## Finding the thickness of a film with (001) faces that gives RhAsTe (P2_13) the surface energy we want

At what thickness of a film with (001) faces does the surface energy of RhAsTe (P2_13) reach 0.929 J/m², to within 0.002 J/m²? In this example we answer that question with r2SCAN calculations in VASP. Each calculation has to use one of the settings listed here: 6.2, 9.2, 12.3 and 15.4 Å.

Starting at 9.2 Å, we obtain 0.917 J/m². This is below the target. To see which way to move, we need a second run, so we try 12.3 Å and get 0.923 J/m². We moved in the right direction, but not by enough. The next run is further on, at 15.4 Å, and gives 0.929 J/m². That falls within the tolerance, and the search is complete.